## Tuning the mean nearest-neighbour distance of SnO2 (rutile) by share of Sn replaced by Si

For SnO2 (rutile) we search for the share of Sn replaced by Si that gives a mean nearest-neighbour distance of 1.8138 Å within 0.0030 Å. Each run is a MACE-MPA-0+D3(BJ) calculation in MACE 0.3.16. Only 0, 25, 50, 75 and 100 % are available as settings for a run.

The first run, at 75 %, gives 1.8073 Å.

That is too low, and a single run does not tell us which way to go, so we make a second run at 50 %. It gives 1.8142 Å.

That is within the tolerance, so the search ends here.

For exactly 1.8138 Å, interpolation between the runs gives about 51.4 %.